Here we look for a pressure that brings the band gap of MgSn5O6 (P4mm) to 0.431 eV. The tolerance is 0.030 eV. The runs use rev-vdW-DF2 in VASP 6.6.1. Keep the available settings in mind. They are 0, 1.5, 3 and 4.5 GPa, and nothing in between.

The first try is at 0 GPa, and it gives 0.687 eV. Since the first setting was at the end of the list and gave a value that is too high, the remaining settings all lie on one side. We take 3 GPa. The result is 0.281 eV. Using a straight line through the last two runs, we expect the target near 1.9 GPa. The closest setting is 1.5 GPa, and it gives 0.445 eV. That is within the tolerance, so the search stops here.